Search for a given effective hole mass among crystals of two elements

This entry seeks, among 9 crystals of two elements, one with an effective hole mass of 0.906 mₑ, within 0.030 mₑ. The effective hole mass is calculated for one candidate at a time with LDA in GPAW 26.7.0. The crystal structures had been relaxed with rev-vdW-DF2 before these calculations. Each candidate's band gap, taken from earlier calculations, is shown in the following table.

| candidate | band gap (eV) |
|---|---|
| SnCl2 (Pnma) | 2.9 |
| PbI2 (Cmce) | 2.1 |
| WSe2 (P6_3/mmc) | 0.9 |
| BN (Fmm2) | 3.2 |
| P2S3 (Pnma) | 0.6 |
| PbBr2 (Pnma) | 2.2 |
| MnI2 (C2/m) | 0.9 |
| Ge3Cl8 (P2_1/c) | 1.4 |
| ZrS2 (CdI2 type) | 0.6 |

In earlier results for crystals of two elements, crystals whose band gap is larger mostly had a larger effective hole mass. The search follows this rule within the family.

1. The first candidate is Ge3Cl8, with an effective hole mass of 1.446 mₑ.
2. Too high a value calls for a smaller band gap. The candidate P2S3, with 0.6 eV, is calculated next and gives 0.613 mₑ.
3. With the result too low, WSe2 is chosen for its larger band gap of 0.9 eV. It returns 0.897 mₑ.

This crystal matches the target of 0.906 mₑ and is the one that was looked for. The search ends after three runs.